**Finding a wanted transverse speed of sound among elemental crystals**

The search covers 10 elemental crystals, with the goal of a transverse speed of sound of 1.7 km/s to within 0.1 km/s. Candidates are calculated one by one with PET-MAD-S 1.6 as implemented in UPET.

The following table summarizes the mean nearest-neighbour distance of the candidates, as obtained in earlier calculations.

| candidate | mean nearest-neighbour distance (Å) |
|---|---|
| S (Pm-3m) | 2.570 |
| Al (hcp) | 2.816 |
| Sn (diamond) | 2.850 |
| Se (Pm-3m) | 2.816 |
| Cu (hcp) | 2.527 |
| Ag (hcp) | 2.902 |
| Si (Ia-3) | 2.325 |
| Ir (fcc) | 2.724 |
| Si (Cmcm) | 2.350 |
| Ge (diamond) | 2.463 |

For elemental crystals, earlier results show a general trend: where the mean nearest-neighbour distance is larger, the transverse speed of sound is mostly lower. This trend guides the choice.

The calculation for Si (Cmcm), the first candidate, gives 4.8 km/s. Because the last result is too high, the search moves to a crystal with a larger mean nearest-neighbour distance, namely Ag (2.902 Å). The result is 1.7 km/s. This crystal meets the target of 1.7 km/s within the tolerance, and the search ends after two runs.